### How I found the thickness of a film with (110) faces for a chosen density of states near the Fermi level in Al2CoRu (P4/mmm)

Here the goal is a density of states near the Fermi level of 0.794 states/eV per atom for Al2CoRu (P4/mmm), to within 0.030 states/eV per atom, by adjusting the thickness of a film with (110) faces. I did the calculations with PBE in GPAW 26.7.0. I took the crystal structures from an earlier relaxation with PBEsol and did not relax them again. The only settings I can do runs at are 4.1, 6.2, 8.2 and 10.3 Å.

I started at 6.2 Å and got 1.105 states/eV per atom. This is above the target, but one run isn't enough to know where to go, so the second run was at 4.1 Å, giving 1.489 states/eV per atom. Wrong direction. Going to 10.3 Å, on the other side, gives 0.809 states/eV per atom. Since this is within the tolerance, I ended the search here.